What pressure gives Ga3AlAs4 (P-43m) the lattice parameter a we want?

The question here is which pressure brings the lattice parameter a of Ga3AlAs4 (P-43m) to 5.57 Å, within 0.01 Å. We answer it with GFN1-xTB calculations in tblite. The choice is limited to the settings that can actually be calculated, namely 0, 2, 4 and 6 GPa.

At 0 GPa, the first calculation comes out at 5.72 Å. With the current value too high, we can use a simple physical fact. Pressure usually shortens the lattice parameters. Following this, the search moves to 4 GPa and obtains 5.61 Å. A linear estimate from the last two runs points to about 5.5 GPa. The nearest setting we can use is 6 GPa, and it gives 5.57 Å. With this result inside the tolerance, the search is complete after three runs.

For reference, here are all the runs, in the order they were carried out.

```
pressure (GPa)  a (Å)
0                5.72
4                5.61
6                5.57
```